Here we have 10 crystals that contain vanadium. We want one whose formation energy is -1.95 eV/atom, give or take 0.07 eV/atom. The runs use LDA in SIESTA 5.4.2, one candidate at a time. Earlier calculations give the mean nearest-neighbour distance of each candidate. The table below lists them.

| candidate | structure | mean nearest-neighbour distance (Å) |
|---|---|---|
| VPbO2 | R-3m | 2.1245 |
| V2CoPtSi4 | Pm | 2.3588 |
| V2MnNiO7 | C2 | 1.7604 |
| ZrTi2VSi8 | Pmm2 | 2.4813 |
| Ti3VSi8 | Amm2 | 2.4575 |
| Hf2NbVO8 | Cmm2 | 1.9834 |
| VPt3Se7S | P3m1 | 2.4939 |
| TaV3N4 | R-3m | 2.0553 |
| V4CN3 | Cmmm | 2.0124 |
| VInO4 | Cmmm | 1.8928 |

Earlier results for crystals that contain vanadium show a pattern. Those with a larger mean nearest-neighbour distance mostly have a higher formation energy. We use this to choose the next candidate. The search begins with V2MnNiO7, which gives -2.28 eV/atom. The result is too low. A crystal with a larger mean nearest-neighbour distance should help. We choose VInO4, at 1.8928 Å, and get -2.26 eV/atom. This is too low. So we pick a crystal with a larger mean nearest-neighbour distance: Hf2NbVO8, with 1.9834 Å. It gives -3.42 eV/atom. The result for Hf2NbVO8 moved away from the target, against the rule of thumb. So the mean nearest-neighbour distance is not all that counts. We continue the search. Since the result was below the target, I moved to a larger mean nearest-neighbour distance and tried V2CoPtSi4 (2.3588 Å), which gave -0.49 eV/atom. The straight line through the last two results reaches the target at a mean nearest-neighbour distance of about 2.1717 Å, and VPbO2 (2.1245 Å) is closest among those left. It gives -1.91 eV/atom. This is the crystal we want. It took five runs to find it.